# Finding the biaxial strain in the (0001) plane that gives Al2O3 (R-3c) the wanted minimum direct gap

At which biaxial strain in the (0001) plane does the minimum direct gap of Al2O3 (R-3c) reach 8.73 eV, within 0.04 eV? I answer this question with PBE0@PBE calculations in GPAW. The geometries were fixed in advance by a relaxation with PBE, and these calculations used them as they were. For this question, I am limited to -1.6, -0.8, 0, +0.8 and +1.6 %.

I begin at 0 %, which gives 8.41 eV. The value so far is too low, but I do not yet know which way to go. A second run at +1.6 % gives 7.90 eV. A straight line through the last two runs reaches the target at about -1.00 %. The nearest setting available is -0.8 %, which gives 8.60 eV. From the last two runs, a straight line suggests about -1.25 %. I take -1.6 %, the nearest available setting, which gives 8.75 eV. The result is close enough to the target, so I end the search after four runs.